### Determination of the biaxial strain in the (110) plane that gives Ba2ZrTiO6 (P4/mmm) a specified volume per atom

This memo describes a search for the biaxial strain in the (110) plane at which Ba2ZrTiO6 (P4/mmm) has a volume per atom of 13.82 Å³, with a tolerance of 0.06 Å³. The calculations use PBE in GPAW. Only the following settings can be evaluated: -3, -1.5, 0, +1.5 and +3 %.

The first run, at 0 %, gives 14.06 Å³. At this stage the result is too high. It is known that stretching a crystal usually gives it more volume. The search therefore moves to −3 %, where the value is 13.51 Å³. Drawing a straight line through the two most recent results gives an estimate of about −1.3 %. At −1.5 %, the nearest setting available, the value is 13.78 Å³. This satisfies the tolerance, and the search is concluded.